What biaxial strain in the (001) plane gives ZnHg2Te3 (C2) the wanted band gap

Target for ZnHg2Te3 (C2): a band gap of 1.04 eV, within 0.01 eV. I vary the biaxial strain in the (001) plane and calculate each setting with GLLB-SC in GPAW. The geometries come from an earlier relaxation with PBE. My calculations are restricted to -1, 0, +1 and +2 %, so the answer has to come from those runs.

I start at +2 %, which gives 1.31 eV. My first run was at one end of the range of settings, and its value came out too high. That leaves only settings on one side, so I ran +1 % next. It gives 1.29 eV.

The value moved toward the target without reaching it, so I continue to 0 % and get 1.20 eV. Taking the last two points as a straight line puts the target at roughly −1.8 %, so I go to −1 %, the nearest setting. It gives 1.04 eV. The result matches the target of 1.04 eV closely enough, so I end the search.